Target: a volume per atom of 11.413 Å³ for FeNi5Pt2 (P4/mmm), within 0.009 Å³. Variable: biaxial strain in the (001) plane. Method: EAM in LAMMPS. The set of possible settings is fixed. It consists of -1.5, -0.75, 0, +0.75 and +1.5 %.

A first calculation at 0 % yields 11.509 Å³. Because stretching a crystal usually gives it more volume and the current value is too high, the next setting to try is -0.75 %. This yields 11.460 Å³. Draw a straight line through the last two results. It meets the target at roughly -1.47 %. Next run: -1.5 %, giving 11.409 Å³. That meets the tolerance, and the search stops after three runs.